The aim was to find the biaxial strain in the (001) plane at which the volume per atom of Ti2N (I4_1/amd) reached 12.71 Å³, within 0.05 Å³. This was answered with PET-OMAD-S calculations in UPET 0.3.1. Runs were possible only at the following settings: -3, -1.5, 0, +1.5 and +3 %.

A first run at −3 % gave 11.81 Å³. With the value so far too low, the search moved to the side indicated by the physics, because stretching a crystal usually gives it more volume. The run at 0 % gave 12.33 Å³. A linear estimate from the last two runs put the target at about +2.2 %. The run was made at +1.5 %, the nearest available, and gave 12.55 Å³. A straight line through the last two runs reached the target at about +2.6 %. The nearest setting available, +3 %, gave 12.73 Å³. With this the target was reached within the tolerance. The search took four runs in total.